### Selecting from crystals of space group Cm by density

Of 14 crystals of space group Cm, the aim was to identify one with a density of 4.448 g/cm³, to within 0.070 g/cm³. The density was obtained with GFN1-xTB in tblite 0.8.0, candidate by candidate. The mean atomic mass of each candidate was already known and is listed in the following table.

<table>
<tr><th>candidate</th><th>mean atomic mass (u)</th></tr>
<tr><td>Al3InAs3N</td><td>54.3</td></tr>
<tr><td>Si7Ge3</td><td>41.4</td></tr>
<tr><td>Al5GaSbP5</td><td>40.1</td></tr>
<tr><td>Al6Ga2As7P</td><td>53.5</td></tr>
<tr><td>Al7As3P4</td><td>38.4</td></tr>
<tr><td>Al3Ga2As2P3</td><td>46.3</td></tr>
<tr><td>Al3Ga3SbAs5</td><td>65.5</td></tr>
<tr><td>Al2AsP</td><td>40.0</td></tr>
<tr><td>Al7Ga2As6P3</td><td>48.4</td></tr>
<tr><td>B4SbN3</td><td>25.9</td></tr>
<tr><td>Ga4AsP3</td><td>55.8</td></tr>
<tr><td>Ga6SbAsP4</td><td>61.6</td></tr>
<tr><td>SiC</td><td>20.0</td></tr>
<tr><td>W2Mo2Se7S</td><td>95.4</td></tr>
</table>

For crystals of space group Cm, a higher mean atomic mass had mostly coincided with a higher density in earlier results, so candidates were selected with this in mind.

1. The calculation for W2Mo2Se7S, the first candidate, gave 8.312 g/cm³.
2. As the result lay above the target, Al3Ga2As2P3 was taken next for its lower mean atomic mass of 46.3 u, and it gave 3.490 g/cm³.
3. From the last two results, a straight line suggested a mean atomic mass of about 56.1 u. Among those left, Ga4AsP3 was nearest at 55.8 u, and its result was 4.066 g/cm³.
4. A straight line through the last two results gave about 62.1 u for the mean atomic mass at the target. The candidate left closest to this was Ga6SbAsP4, at 61.6 u, and it gave 4.319 g/cm³.
5. A linear estimate from the last two results put the target near a mean atomic mass of 64.6 u. The closest remaining candidate was Al3Ga3SbAs5 (65.5 u), which gave 4.624 g/cm³.

The closest value obtained was 4.319 g/cm³, for Ga6SbAsP4. The results up to that point, read together with the rule used to choose candidates, indicated that the wanted crystal would have a mean atomic mass between 61.6 u and 65.5 u. Because no remaining candidate had a mean atomic mass within that range, the search was concluded after five runs without a match.